**Selection by minimum direct gap within a set of crystals that contain magnesium**

Using PBEsol in Quantum ESPRESSO, we calculated the minimum direct gap for one candidate at a time in order to find which of 15 crystals that contain magnesium reaches 3.718 eV within 0.100 eV. Structural relaxation had been performed separately, using PBE, before the properties were calculated.

For each candidate the mean atomic mass is already available, and the values are listed below.

```
candidate     structure  mean atomic mass (u)
MgHfAl2O6           R32                  35.3
Ba2Li2Mg2O5       P-3m1                  37.9
MgSn2PbO6            R3                  56.5
Ca2Mg4Bi3Sb          Cm                  92.6
Mg2ZnCdO4          P4mm                  36.3
MgZn2CdO4          P3m1                  41.4
MgGeO3             C2/m                  29.0
Mg6Se5S            P3m1                  47.7
Mg2ZnCd3Se5S       P3m1                  73.2
CaMgF4             Cmcm                  23.4
MgSi2SnO7            C2                  28.3
MgZnSn2O6            R3                  42.3
Mg3ZnO4           Pm-3m                  25.3
MgZn2CdO4          Amm2                  41.4
MgZrAl2O6           R32                  26.5
```

Earlier data for crystals that contain magnesium suggest that the mean atomic mass and the minimum direct gap vary in opposite directions: where the mean atomic mass is higher, the minimum direct gap is mostly smaller. The choice of candidates followed this pattern.

MgZnSn2O6 was calculated first, with a minimum direct gap of 1.946 eV. With the result below the target, the search moved to CaMgF4, whose mean atomic mass is lower at 23.4 u, and obtained 5.709 eV. Joining the last two results by a straight line gives a mean atomic mass of approximately 33.4 u for the target. The candidate nearest to this, MgHfAl2O6 (35.3 u), returned 3.769 eV. This crystal thus satisfies the target of 3.718 eV and concludes the search.